**PbTiO3 (cubic perovskite): finding the right pressure for a target volume per atom**

At which pressure does the volume per atom of PbTiO3 (cubic perovskite) come to 11.54 Å³, give or take 0.03 Å³? We answer this with MS2 runs in GPAW 26.7.0. The available settings are limited to 0, 3, 6 and 12 GPa, and the answer must be sought among these.

Run 1 at 0 GPa gives 12.17 Å³. With the value too high and knowing that pressure lowers the volume per atom, we step over to 6 GPa. That run gives 11.82 Å³.

Going by a linear estimate, about 10.8 GPa. The nearest setting is 12 GPa, giving 11.52 Å³. This falls within the tolerance of the target, and the search ends after three runs.